**Which strain along [010] under uniaxial stress gives MnFe2CoNi8 (Pmm2) the wanted density**

At what strain along [010] under uniaxial stress does the density of MnFe2CoNi8 (Pmm2) reach 8.639 g/cm³, within 0.006 g/cm³? Calculations with PBE in VASP answer the question. The calculations could be run only at -2.4, -1.2, 0, +1.2 and +2.4 %.

The first run, at 0 %, gives 8.586 g/cm³.

A known effect guides the next step: stretching a crystal usually lowers its density. The value so far is too low. So the search moves to -2.4 %. That run gives 8.640 g/cm³.

That is within the tolerance, so the search ends here.